At what biaxial strain in the (001) plane does the volume per atom of Sc3Al2InN6 (P4mm) reach 10.83 Å³, within 0.02 Å³? Calculations with PBE in VASP answer this question. The settings open to calculation are -0.8, 0, +0.8 and +1.6 %.

A first calculation at 0 % gives 10.95 Å³.

The value so far is too high. It is known that stretching a crystal usually gives it more volume. The next setting is therefore -0.8 %, on the side this points to. It gives 10.84 Å³. The tolerance is satisfied. The search therefore ends.